### Searching crystals that contain nickel for a target formation energy

We search 11 crystals that contain nickel for one with a formation energy of -1.04 eV/atom, within 0.02 eV/atom, and calculate each candidate in turn with PBE in VASP.

For each candidate, we already know the mean nearest-neighbour distance from previous calculations. The table collects these values.

| candidate | mean nearest-neighbour distance (Å) |
|---|---|
| NiPd2PtSi4 (P-1) | 2.39 |
| Ni2PbAs2H2O10 (C2/m) | 1.62 |
| Ni3Au2Sn2 (Cm) | 2.55 |
| CoNiRu6Si4 (Pm) | 2.41 |
| Ni2W (I4/mmm) | 2.53 |
| Ni2Ir4Ge3 (Amm2) | 2.51 |
| Ni5CuSe6 (R-3) | 2.50 |
| VFeNi3Pt3 (P-4m2) | 2.61 |
| Ni2Pt (Immm) | 2.58 |
| CoNi2Ru (C2/m) | 2.52 |
| EuGaNi2Si (I4mm) | 2.49 |

Among crystals that contain nickel, a larger mean nearest-neighbour distance mostly goes with a higher formation energy, according to earlier results. This guides which candidate we try. First comes CoNiRu6Si4, with a result of -0.38 eV/atom. We need a lower result, so we take Ni2PbAs2H2O10, with a smaller mean nearest-neighbour distance of 1.62 Å. The calculation gives -1.05 eV/atom. This is the crystal we look for, and no further candidates are needed.